Using VASP and PBEsol, we sought the strain along [0001] under uniaxial stress at which the volume per atom of ScCuS2 (P3m1) comes to 17.43 Å³, with a tolerance of 0.01 Å³. The calculations are limited to -2.4, -1.6, -0.8 and 0 %.

At 0 %, the starting value is 17.56 Å³. The current value is too high. Stretching a crystal usually gives it more volume, so −1.6 % is the next choice, and it gives 17.43 Å³. This lies close enough to the target of 17.43 Å³, and the search is complete after two runs.